The question here is at which biaxial strain in the (0001) plane the mean nearest-neighbour distance of SiGe (R-3m) reaches 2.4272 Å, within 0.0010 Å. We answer it with PW91 calculations in VASP. Keep in mind that runs are possible only at -0.75, 0, +0.75 and +1.5 %, and at no other setting.

A first run at +1.5 % gives 2.4347 Å.

Here the physics tells us where to go: stretching a crystal usually moves its atoms apart. Our value is too high, so we step to +0.75 % and get 2.4277 Å. That falls within the tolerance, so we are done.